### Solution: choosing among crystals that contain chromium by maximum zone-centre phonon frequency without LO shift

Here the candidates are 10 crystals that contain chromium, and the target is a maximum zone-centre phonon frequency without LO shift of 593.1 cm⁻¹ within 20.0 cm⁻¹. We compute it with PET-OMat-S in UPET for one crystal at a time. Earlier calculations give the volume per atom of each candidate, as listed in the table below.

```
candidate,volume per atom (Å³)
Cr6C5 (C2/m),9.280
CrMoSe2C2 (P2/m),14.766
CrCuTe2 (P-3m1),21.576
NaNbCrS4 (P2/m),20.878
TiTaCrN3 (P-3m1),9.708
HfCrGa4 (Pmmm),16.666
VCrMo4N6 (P3m1),9.572
Mn3CrGe4 (R3),13.879
Cr3FeAs4 (P2/m),15.815
CrFeCo2P2 (P-62m),11.057
```

In earlier work on crystals that contain chromium, crystals with a larger volume per atom mostly had a lower maximum zone-centre phonon frequency without LO shift. We rely on this trend, within crystals that contain chromium, to pick the next candidate.

The first candidate is TiTaCrN3, and its maximum zone-centre phonon frequency without LO shift comes out as 561.1 cm⁻¹.

As the value falls short of the target, the next candidate is chosen with a smaller volume per atom. This is Cr6C5 (9.280 Å³), which yields 850.3 cm⁻¹.

The value exceeds the target. Next is VCrMo4N6, with a larger volume per atom, namely 9.572 Å³. The calculation gives 587.4 cm⁻¹.

So this is the crystal we were looking for.